The target is a Young's modulus of 283 GPa, within 20 GPa. The candidates are 13 crystals that contain tantalum. Each run uses PET-MAD-S 1.6 in UPET 0.3.1 on one candidate.

Earlier calculations give the volume per atom for every candidate. They are listed below.

```
candidate,volume per atom (Å³)
HfTaIr6 (Fm-3m),15.070
TaNb2VN4 (P3m1),10.333
LuTa4AgO12 (P-1),13.517
TaW6 (I4/mmm),16.193
TaNb3C4 (Cmmm),11.294
TiTaNbN3 (Pmm2),10.453
Ta2NbV2C5 (Cm),10.357
TaNb5AsP5 (Cm),16.191
Hf2TaCN2 (Pm),11.548
Ta3WC4 (Pm-3m),10.882
TaNbCu6Te8 (P-42m),26.463
TaNbP2 (Pc),15.863
ScTaP2 (P-6m2),17.310
```

For crystals that contain tantalum, earlier results link volume per atom and Young's modulus. A higher value of one mostly comes with a lower value of the other. The choice of candidates follows this.

A first calculation for TiTaNbN3 yields a Young's modulus of 532 GPa. The result is too high. So the search turns to a larger volume per atom. The choice is TaW6, at 16.193 Å³. Its result is 292 GPa. This is within the tolerance. This crystal is the one sought.